Which biaxial strain in the (0001) plane gives Co6Pd (P-3m1) a volume per atom of 11.73 Å³ within 0.03 Å³? Calculations with PET-OMat-S in UPET answer this. No settings other than -1.5, -0.75, 0, +0.75 and +1.5 % can be run.

We start at 0 % and obtain 11.60 Å³.

The current value is too low. It is known that stretching a crystal usually gives it more volume. Accordingly, +1.5 % comes next and yields 11.83 Å³.

By a linear estimate, the target lies at about +0.85 %. The next run uses +0.75 %, the nearest available, and gives 11.72 Å³.

That matches the target of 11.73 Å³ within the tolerance, and the search stops here.